## The lattice parameter a of AgInTe2 (I-42d) as a function of share of In replaced by Al

We look for the share of In replaced by Al at which the lattice parameter a of AgInTe2 (I-42d) reaches 9.0662 Å, within 0.0100 Å, using PBE in VASP. Only the settings 0, 25, 50, 75 and 100 % are available for runs.

We start at 50 % and obtain 9.1790 Å. This lies above the target. A second run at 25 % sets the direction and gives 9.2365 Å.

A straight line through the last two runs reaches the target at about 99 %. The nearest available setting is 100 %, which gives 9.0685 Å. With 9.0685 Å at 100 %, the target of 9.0662 Å is met after three runs.

Each of the runs just described is listed below, in the order in which it was made.

```
share replaced (%)   a (Å)
50                  9.1790
25                  9.2365
100                 9.0685
```